Calculations with PBEsol, run in SIESTA 5.4.2, are used here to find which of 10 crystals of four elements has a formation energy of -0.4796 eV/atom, within a tolerance of 0.1000 eV/atom, testing one candidate at a time. To guide the choice, the table below gives the mean atomic mass of each candidate, which is known in advance.

```
candidate     structure  mean atomic mass (u)
Mg2Cu2AsP         P-6m2                    47
Si2GeSnO8            C2                    31
In2Pd3PCl           R3m                    88
LuTiSeO6           P312                    44
InAgAuPd          F-43m                   132
MgCd3SeS3           R3m                    67
ZrHfSi2O8           I-4                    38
GaB4P2N3            R3m                    22
La2MnAlO6        P4/mmm                    46
Al4GaIn5Sb10         Pm                    98
```

For crystals of four elements, earlier results suggest a useful rule: where the mean atomic mass is higher, the formation energy is mostly higher too. This helps decide which candidate to try.

For La2MnAlO6, tried first, the formation energy is -3.1371 eV/atom. The result is below the target. Turning to a crystal with a higher mean atomic mass, we pick InAgAuPd (132 u) and get -0.2530 eV/atom. Too high, so we move to a lower mean atomic mass. The choice is Al4GaIn5Sb10, whose mean atomic mass is 98 u, and its result is -0.0847 eV/atom. The rule of thumb does not hold for Al4GaIn5Sb10, whose result moved away from the target. Other things besides the mean atomic mass matter, so the search continues. To bring the value down toward the target, we take In2Pd3PCl, with a lower mean atomic mass of 88 u. Its result is -0.4494 eV/atom. The value now falls within the accepted range around the target, so this is the crystal the search was after.